# Search among crystals of space group Imma that contain tin for a target volume per atom

Calculations with PET-OMat-S in UPET 0.3.1 are made for one candidate at a time to find which of 13 crystals of space group Imma that contain tin has a volume per atom of 28.3 Å³ to within 0.6 Å³.

The known mean atomic mass of each candidate is listed below.

| candidate | mean atomic mass (u) |
|---|---|
| Si5Sn2 | 53.98 |
| SiGeSn | 73.14 |
| Ca2SnO4 | 37.55 |
| Sn | 118.71 |
| Mg2SnO4 | 33.05 |
| TiSnSe4 | 80.41 |
| SrSnO3 | 50.87 |
| SnSeS | 76.58 |
| Sn2SeS | 87.11 |
| Zn2SnO4 | 44.78 |
| WSnS4 | 71.80 |
| TiSnS4 | 49.14 |
| Co2SnO4 | 42.94 |

The choice of candidates follows a trend seen earlier for crystals of space group Imma that contain tin. Where the mean atomic mass is higher, the volume per atom is mostly larger as well.

Starting with SiGeSn, the calculated volume per atom is 26.5 Å³.

This is too low, so a crystal with a higher mean atomic mass is next: TiSnSe4, with 80.41 u. It gives 25.7 Å³.

TiSnSe4 deviates from the expected trend: its value moved away from the target. Mean atomic mass alone does not determine the outcome. Continuing. Since the result is below target, Sn2SeS is chosen for its higher mean atomic mass of 87.11 u. It gives 26.4 Å³.

Since the result is below target, Sn is chosen for its higher mean atomic mass of 118.71 u. It gives 28.5 Å³.

This crystal meets the target, and no further candidates need to be checked.